At which biaxial strain in the (001) plane does the density of TiVSi4 (Amm2) come to 4.290 g/cm³, within 0.010 g/cm³? To answer this, PBEsol calculations are run in VASP at several settings. The set of settings for which runs can be carried out is fixed to 0, +1.2, +2.4 and +3.6 %.

The starting point is +2.4 %, and the result there is 4.261 g/cm³. The next setting follows from the fact that stretching a crystal usually lowers its density. Since the value so far is too low, the run is made at 0 %, and the result is 4.392 g/cm³. The target lies between the results at 0 % and +2.4 %, so the next run is at +1.2 %, between the two. It gives 4.328 g/cm³. The search ends without a setting inside the tolerance. Between +1.2 % and +2.4 %, two adjacent settings, the result passes through 4.290 g/cm³, yet neither run is close enough. The nearer one is +2.4 %, giving 4.261 g/cm³, and a linear estimate puts the target at roughly +1.9 %.